Using GPAW with GLLB-SC, the effective hole mass is calculated for one candidate at a time, to find which of 14 crystals of space group Cm has a value of 0.552 mₑ, within 0.050 mₑ. The crystal structures used here had been relaxed beforehand with a different method, r2SCAN. The band gap of each candidate is already known from earlier calculations and is listed in the table below.

\begin{tabular}{lr}
\hline
candidate & band gap (eV) \\
\hline
AlGa2P3 & 2.46 \\
Ge2Bi2Se5 & 0.88 \\
Mg5CdSe4S2 & 4.55 \\
MgZnCd2Te4 & 2.00 \\
Zn4SeS3 & 3.09 \\
Mg3ZnCd2Se3S3 & 3.22 \\
AlGa3As3P & 1.72 \\
Zn3HgSe2S2 & 1.55 \\
Si13Ge & 1.02 \\
Sc2Al3BN6 & 4.96 \\
Zr2Hf2SeS7 & 1.37 \\
Y2Al3BN6 & 3.88 \\
Cd2Bi2S4IBr & 3.14 \\
MgCd5S6 & 2.82 \\
\hline
\end{tabular}

Among crystals of space group Cm, a larger band gap has mostly been found together with a larger effective hole mass in earlier results, so this helped decide which candidate to try next.

1. For the first candidate, MgZnCd2Te4, the calculated effective hole mass is 0.289 mₑ.
2. This is too low, so the next candidate has a larger band gap: AlGa2P3, with 2.46 eV. It gives 0.356 mₑ.
3. The last two results give a straight line. The target lies at a band gap of about 3.81 eV. Of the candidates left, Y2Al3BN6 is closest (3.88 eV). It gives 1.171 mₑ.
4. A straight line through the two latest results points to a band gap near 2.80 eV. The remaining candidate closest to this is MgCd5S6 (2.82 eV). The calculation yields 0.460 mₑ.
5. A linear estimate points to a band gap of about 2.96 eV. Among the remaining crystals, Zn4SeS3 is closest (3.09 eV). For it, 0.402 mₑ is found.
6. With Zn4SeS3, the value moved away from the target instead of closer, which shows that the band gap does not decide everything. The search therefore continues. Since the result is below the target, a crystal with a larger band gap is chosen next. This is Mg3ZnCd2Se3S3, whose band gap is 3.22 eV, and it gives 0.517 mₑ.

This is within the tolerance of the target, so this crystal is the one that was looked for.